### Selecting among crystals of four elements by elastic constant C33

Calculations with PBE in VASP are used to search 10 crystals of four elements for one with an elastic constant C33 of 267 GPa, within 20 GPa. Only one candidate is calculated at a time.

Earlier calculations give the formation energy of the candidates, which is tabulated below.

| candidate | formation energy (eV/atom) |
|---|---|
| AlIn4As3P2 (R3m) | -0.266 |
| BaSrZr2O6 (P4/mmm) | -3.285 |
| Zr2TaNbN4 (P-6m2) | -1.396 |
| Mg2BeCd2Te5 (R3m) | -0.546 |
| Sc2AlGaN4 (R3m) | -1.200 |
| CsNaHI (P4mm) | -0.801 |
| GaIn2SbAs2 (P-3m1) | -0.005 |
| TiNbAlC (P-6m2) | -0.691 |
| Al2Ga3InSb6 (P3m1) | -0.144 |
| Mg2ZrHfO6 (P4/mmm) | -2.576 |

Among crystals of four elements, a higher formation energy has mostly been found to go with a lower elastic constant C33. The choice of candidates is guided accordingly.

The first candidate chosen is Al2Ga3InSb6. Its elastic constant C33 is calculated as 88 GPa.

The value lies below the target. A candidate with a lower formation energy is therefore needed, and Sc2AlGaN4, with -1.200 eV/atom, is calculated, giving 461 GPa.

The linear estimate from the last two results is a formation energy of about -0.651 eV/atom. Since TiNbAlC, at -0.691 eV/atom, is the closest candidate remaining, it is calculated next, giving 277 GPa.

The search is concluded here, as this crystal gives the required value.